Calculations with the unnamed plane-wave code at the PBE level were used to find the shear strain ε_xy for which the minimum direct gap of BaTiO3 (cubic perovskite) lies within 0.01 eV of 1.81 eV. Only a fixed set of settings could be run, namely 0, +0.33, +1, +1.33, +1.67 and +2 %.

The starting point was +1.33 %, where the value came out as 1.78 eV.

The value was too low. Since one run alone does not indicate the direction, a second run followed at +1 %, giving 1.81 eV.

With this value inside the tolerance, I ended the search, having made two runs.